Matching a target ionisation energy within films with (110) faces

Calculations with r2SCAN in GPAW 26.7.0 are used, one candidate at a time, to find which of 12 films with (110) faces reaches an ionisation energy of 6.0 eV, allowing 0.1 eV.

Earlier calculations have already provided the band gap of every candidate, summarised in the table that follows.

| candidate | crystal structure | film | band gap (eV) |
|---|---|---|---|
| H4BrN(110) | P-43m | 8.4 Å | 4.340 |
| BeS(110) | zinc blende | 5.2 Å | 2.752 |
| MgTe(110) | rock salt | 8.4 Å | 1.388 |
| Cs2PtBr6(110) | Fm-3m | 3.8 Å | 2.088 |
| GaCuS2(110) | I-42d | 3.8 Å | 2.629 |
| NaNO2(110) | Imm2 | 9.1 Å | 2.884 |
| TiCoBi(110) | half-Heusler | 4.2 Å | 0.246 |
| ZrCoBi(110) | half-Heusler | 8.8 Å | 0.333 |
| NbN(110) | I4_1md | 7.1 Å | 0.216 |
| AlAs(110) | – | 14 Å, As at the surface | 1.229 |
| Ga2GeS(110) | I-42d | 7.9 Å | 1.240 |
| SnSe(110) | rock salt | 12.6 Å | 0.725 |

For films with (110) faces, earlier calculations indicate that where the band gap is larger, the ionisation energy is mostly higher as well. This trend steers the search.

The crystal ZrCoBi(110) comes first, and its ionisation energy turns out to be 4.1 eV. The value is too low, which points to a larger band gap. The next choice, GaCuS2(110) at 2.629 eV, yields 5.9 eV. This meets the target of 6.0 eV within the tolerance, so this crystal is the match, after two runs.